This section records a search for the strain along [001] under uniaxial stress at which the transverse strain of MnGaCu2Se4 (I-4) equals -0.236 % to within 0.040 %. All runs used PBEsol in VASP. Only the settings -1, -0.5, +0.5 and +1 % are open to calculation here.

At -1 %, the first run gives 0.430 %. The current value is too high. From physics, a crystal that is stretched in one direction usually shrinks across it. The next setting is therefore +0.5 %, and there the value is -0.210 %. This is within the tolerance, so I ended the search here.